**Among crystals of the Cu3Au type that contain gold, a crystal with the wanted elastic constant C44**

One candidate at a time, MACE-MPA-0 calculations in MACE give the elastic constant C44 of 8 crystals of the Cu3Au type that contain gold, with the aim of reaching 113.2 GPa within 4.0 GPa.

Earlier calculations provide the formation energy for every candidate, as listed in the table.

```
candidate  formation energy (eV/atom)
Co3Au                          0.1906
AuRh3                          0.1814
Ni3Au                          0.1008
Fe3Au                          0.1404
AuSn3                          0.0272
Au3Pd                         -0.0759
Ti3Au                         -0.2330
Zn3Au                         -0.1248
```

Since earlier results for crystals of the Cu3Au type that contain gold show a higher formation energy mostly going with a higher elastic constant C44, the formation energy is used to guide the choice. The first result is that of Au3Pd: 45.8 GPa. The result is too low. Turning to a higher formation energy, the next candidate is Fe3Au (0.1404 eV/atom), which gives 90.9 GPa. This is too low, so a crystal with a higher formation energy is next: Co3Au, whose formation energy is 0.1906 eV/atom. It gives 112.5 GPa. This matches the target of 113.2 GPa, so the search stops with this crystal.